Using VASP 6.6.1 with r2SCAN, we search for the pressure at which the minimum direct gap of RuAs2 (Pnnm) equals 1.000 eV to within 0.005 eV. Keep in mind that runs are possible at 0, 4, 8 and 16 GPa and at no other settings.

Our starting point is 0 GPa. There the result is 0.939 eV.

Since the first run sat at an extreme setting and gave too low a value, only one direction is left to search. The next run used 4 GPa. It gave 0.972 eV.

A straight line through the last two runs reaches the target at about 7.4 GPa. The nearest setting available is 8 GPa, which gives 1.001 eV.

This value is close enough to the target, so the search is finished.